We now seek, among 8 crystals of two elements, a crystal with a mean nearest-neighbour distance of 3.23 Å, allowing 0.05 Å. The mean nearest-neighbour distance is obtained with r2SCAN in GPAW for one candidate after another. Before any calculation, we have the mean atomic mass of each candidate, as listed below.

```
candidate            mean atomic mass (u)
CoSe (NiAs type)                     69.0
MoC (zinc blende)                    54.0
Al2Ru3 (P-6m2)                       71.4
Ge3Sn (Cc)                           84.1
Bi2O3 (P-4b2)                        93.2
LiF (rock salt)                      13.0
NaHg2 (cubic Laves)                 141.4
KI (rock salt)                       83.0
```

Within crystals of two elements, earlier results show a higher mean atomic mass mostly paired with a larger mean nearest-neighbour distance, and this is what guides the choice here. First we calculate Ge3Sn, which gives 2.51 Å. Since the value is too low, the next candidate is NaHg2, with a higher mean atomic mass of 141.4 u. Its result is 3.20 Å. Its result lies within the tolerance of the target, so this is the crystal sought, found after two runs.